## Screening crystals of three elements for a given minimum direct gap

Among 11 crystals of three elements, which has a minimum direct gap of 3.9 eV, within 0.1 eV? To find out, we calculated the minimum direct gap of one candidate at a time with PBE in VASP. For each candidate, the mean nearest-neighbour distance is already known from earlier calculations, as listed below.

| candidate | structure | mean nearest-neighbour distance (Å) |
|---|---|---|
| Cu3I2Br | Imm2 | 2.55 |
| Ba4CaO5 | I4/mmm | 2.57 |
| ZnBeO2 | Pmn2_1 | 1.73 |
| Al7BN8 | P3m1 | 1.83 |
| Hf3Ge3N8 | Imm2 | 1.98 |
| SiSb2O5 | Cmc2_1 | 1.84 |
| Cd5Te2S3 | I-4m2 | 2.67 |
| AlGa5N6 | R3 | 1.94 |
| Mg4CdSe5 | R3m | 2.60 |
| CdSnF4 | R-3m | 2.40 |
| TiVO3 | R3c | 1.98 |

For crystals of three elements, earlier results indicate that the minimum direct gap is mostly smaller where the mean nearest-neighbour distance is larger. The choice of candidates follows this trend. We started with CdSnF4, which gives 3.2 eV. Since the result is too low, we moved to a smaller mean nearest-neighbour distance and calculated Hf3Ge3N8 (1.98 Å), obtaining 1.0 eV. The result for Hf3Ge3N8 moved away from the target, against the rule of thumb, so the mean nearest-neighbour distance is not all that matters here. The search continues nonetheless. Since the result is too low, we moved to a smaller mean nearest-neighbour distance and calculated Al7BN8 (1.83 Å), obtaining 3.9 eV. That matches the target of 3.9 eV, so this is the crystal sought, found after three runs.